**Effective electron mass across crystals that contain tin: search for a target value**

I wanted to find which of 11 crystals that contain tin has an effective electron mass of 0.530 mₑ, within 0.020 mₑ, calculating the effective electron mass for one candidate at a time with PBEsol in VASP. I start from the minimum direct gap of the candidates, which earlier calculations have already determined. The values are listed below.

```
candidate              minimum direct gap (eV)
Hf3SnO8 (Amm2)                           3.062
TlSn2SbO6 (Amm2)                         1.298
K2SnF6 (P-3)                             5.320
ZrSnPb2O6 (R3m)                          2.950
Ca2TiSnO6 (Amm2)                         3.518
SiSn (zinc blende)                       0.625
HfSnPb2O6 (P4/mmm)                       2.438
Mg2SnH2O5 (Imm2)                         2.292
GeSnS4 (I-4)                             1.999
Cs2SnAs2 (Ibam)                          1.181
Ba3SrZr2Sn2O12 (I4mm)                    2.442
```

For crystals that contain tin, earlier results show that a larger minimum direct gap mostly goes with a larger effective electron mass, and I choose the next candidate on that basis.

I began with Cs2SnAs2, whose effective electron mass I calculated as 0.187 mₑ.

The result is below the target. Next came HfSnPb2O6, with a larger minimum direct gap of 2.438 eV, which gave 0.278 mₑ.

To bring the value up, I picked Ca2TiSnO6, with a larger minimum direct gap (3.518 eV), and got 1.276 mₑ.

The two latest results, joined by a straight line, point to a minimum direct gap of roughly 2.711 eV. I chose ZrSnPb2O6, whose minimum direct gap of 2.950 eV is closest, and got 0.348 mₑ.

From a straight line through the last two results, the target lies at a minimum direct gap of about 3.061 eV. The run for Hf3SnO8, the nearest remaining candidate at 3.062 eV, gave 0.519 mₑ.

With this result inside the tolerance, I have found the crystal, after five runs.